The question is at which pressure the lattice parameter c of ScInN2 (P3m1) reaches 4.5558 Å, within 0.0100 Å. Calculations with PBEsol in VASP answer it. The calculations cover only the settings 0, 3, 6, 9 and 12 GPa.

At 0 GPa, the first run gives 5.4602 Å. The next run uses 6 GPa and gives 5.3017 Å. This choice follows from the last result, which was too high, and from the fact that pressure usually shortens the lattice parameters. This is closer, but still short of the target. The next run goes on to 9 GPa. It gives 4.5615 Å. This meets the target of 4.5558 Å within the tolerance. The search is complete.